The question considered is which biaxial strain in the (001) plane brings the volume per atom of K3Sb (Fm-3m) to 37.46 Å³, with a tolerance of 0.05 Å³. It is answered by r2SCAN calculations in GPAW. Results exist for the settings 0, +1.2, +2.4 and +3.6 % only. Intermediate settings were not computed.

The search begins at +2.4 %, where the result is 38.04 Å³. As stretching a crystal usually gives it more volume, and the value obtained so far was too high, the search continued with +1.2 %. The result was 37.74 Å³. From the last two points, a linear estimate puts the target at roughly +0.1 %. The nearest setting is 0 %, where the result is 37.45 Å³. This is within the tolerance, and the search ends here.